## Finding a crystal with a target lattice parameter a among crystals of space group Pm-3

Using UPET with PET-OMat-S, we calculate the lattice parameter a of 10 crystals of space group Pm-3 one by one until one comes to 5.2710 Å, within 0.0200 Å. The known mean atomic mass of all candidates is listed in the following table.

```
candidate,mean atomic mass (u)
Nb6AlIn,87.4
V6SiGe,50.8
Nb6InSn,98.9
Ta6AlPt,163.5
CoAgMo6,92.8
V6CoNi,52.9
CoPtW6,169.6
Nb6CoRh,89.9
Lu6CdAu,169.9
Nb6AlSn,87.9
```

Among crystals of space group Pm-3, a higher mean atomic mass has mostly gone with a larger lattice parameter a in earlier results, and the search uses this as a guide.

The first candidate is Lu6CdAu, and its lattice parameter a comes out as 5.9306 Å.

This is too high, so the next candidate has a lower mean atomic mass: Nb6AlIn, with 87.4 u. It gives 5.2743 Å.

This is within the tolerance, so this crystal is the one sought.